A minimum direct gap of 2.5 eV, within 0.2 eV, is looked for among 11 crystals of the CdI2 type. Candidates are calculated singly with PBE+D3(BJ) in the unnamed code. Values of volume per atom, known for each candidate from previous calculations, are summarised in the following table.

| candidate | volume per atom (Å³) |
|---|---|
| HfS2 | 21.65 |
| SiO2 | 9.58 |
| ZrS2 | 21.81 |
| CeO2 | 16.94 |
| SnS2 | 22.57 |
| SnSe2 | 25.57 |
| PbI2 | 41.84 |
| HfO2 | 14.15 |
| ZrSe2 | 24.29 |
| MgH2 | 10.57 |
| CdI2 | 35.45 |

Earlier results for crystals of the CdI2 type show that those with a larger volume per atom mostly have a smaller minimum direct gap. This was used to guide the choice of candidates.

First, HfS2 is tried, giving 1.8 eV. The result is below the target. CeO2, whose volume per atom is smaller (16.94 Å³), is calculated next, and 2.4 eV is obtained. Since the result lies within the tolerance of the target, the search among the crystals is ended here, after two runs.